Which crystal should we pick? The candidates are 13 crystals that contain oxygen. The goal is a band gap of 4.2 eV, within 0.2 eV. We compute the band gap of each candidate separately, with revPBE in Quantum ESPRESSO 7.5. A note on structures. These were relaxed with PBEsol before the calculations here.

The mean atomic mass needs no new calculation. Here are the known values for all candidates.

| candidate | structure | mean atomic mass (u) |
|---|---|---|
| ZrNbPb2O6 | Pmm2 | 69.5 |
| SiO2 | P3_221 | 20.0 |
| MgO | R-3m | 20.2 |
| SrTi2PbO6 | P4mm | 48.7 |
| Y2O3 | P-3m1 | 45.2 |
| MgTi2NiO6 | R3 | 27.5 |
| Zr3SnO8 | R-3 | 43.4 |
| Ba2TaBiO6 | P4/mmm | 76.1 |
| AlCuO2 | P6_3/mmc | 30.6 |
| In2CdSnO6 | P-6m2 | 55.7 |
| ZnCdO2 | Pmc2_1 | 52.4 |
| NiO | R-3m | 37.3 |
| ScNbO4 | Pc | 33.6 |

Among crystals that contain oxygen, a higher mean atomic mass mostly goes with a smaller band gap. This guides our choice.

We begin with SiO2. Its calculated band gap is 6.1 eV. Above the target, so the next candidate should have a higher mean atomic mass. NiO, at 37.3 u, gives 0.8 eV. Draw a straight line through the last two results. It puts the target at a mean atomic mass of about 26.2 u. Of the candidates left, MgTi2NiO6 comes nearest, at 27.5 u. It gives 1.3 eV. Since the value is too low, a crystal with a lower mean atomic mass is chosen next. This is MgO, with 20.2 u, and it gives 4.3 eV. So this is the crystal that matches the target of 4.2 eV. The search ends.